**Target electron affinity of CdI2 (single layer): scan over biaxial strain in its plane**

Calculations with PW91 in Quantum ESPRESSO 7.5 were run for CdI2 (single layer) to find the biaxial strain in its plane giving an electron affinity of 3.97 eV, within 0.01 eV. Only the settings -2, -1, 0, +1 and +2 % were accessible to the calculations.

Starting at 0 %, the calculation returned 4.00 eV. This came out too high, but one run alone did not show the direction, so a second run followed at +1 %, giving 4.03 eV.

From the last two runs, a linear estimate placed the target near −1.0 %. We used the closest available setting, −1 %, and obtained 3.97 eV. That result was close enough to 3.97 eV, so the search stopped after three runs.